### The bulk modulus of crystals of space group P2 compared with a target value

Among 10 crystals of space group P2, the question is which has a bulk modulus of 170.87 GPa, within 5.00 GPa. To answer it, candidates are calculated in turn with PET-OMat-S in UPET 0.3.1.

For each candidate, the volume per atom is already known from previous calculations:

```
candidate,volume per atom (Å³)
HfV2WO8,12.96
HfMn3Fe3Si6,12.54
Si4GeSn3,26.19
MnFe3Ni7Pt5,12.81
NiPdTe2Se2,22.01
TaVTe4Se4,25.65
Mg3ZnBe2Cd2S8,20.94
Co2WMoO8,11.30
HfMn3Fe3Ge6,13.95
MgZnW2O8,11.51
```

To choose among the candidates, we use what earlier results for crystals of space group P2 show: a larger volume per atom mostly comes with a lower bulk modulus.

The first calculation, for MnFe3Ni7Pt5, gives a bulk modulus of 165.23 GPa. That is too low, so the next candidate has a smaller volume per atom: HfMn3Fe3Si6, with 12.54 Å³. It gives 170.27 GPa. With this result the search is complete, and this is the crystal that was looked for.